At which pressure does the lattice parameter b of Sn4Se3S5 (Cm) reach 3.7119 Å, within 0.0030 Å? We answer this with PBE+D3(BJ) calculations in the unnamed plane-wave code. The available runs cover 0, 1, 2 and 4 GPa and no other settings.

Starting from 0 GPa, the calculation returns 3.7331 Å. The value so far is too high. Since pressure usually shortens the lattice parameters, the next run moves to 2 GPa. It gives 3.7037 Å.

A straight line through the last two runs reaches the target at about 1.4 GPa. The nearest available setting is 1 GPa, which gives 3.7178 Å. Neither 1 GPa nor 2 GPa meets the tolerance, although the target of 3.7119 Å lies between their results and the two settings are neighbours. The closest result is 3.7178 Å, from 1 GPa. Drawing a straight line between both results gives about 1.4 GPa for the target.